# Finding the biaxial strain in the (100) plane at which Al4CoNi3 (Pmmm) has the desired volume per atom

For Al4CoNi3 (Pmmm), the biaxial strain in the (100) plane is sought at which the volume per atom equals 11.69 Å³ to within 0.01 Å³. The calculations use PBEsol in CP2K 2026.2. Calculations are possible at -1, 0, +1 and +2 % and at no other settings.

Starting at −1 %, the result is 11.64 Å³.
As stretching a crystal usually gives it more volume, and the present result is too low, the setting 0 % lies on the appropriate side. Its run gives 11.69 Å³.
Since this is within the tolerance, the search is closed, having taken two runs in total.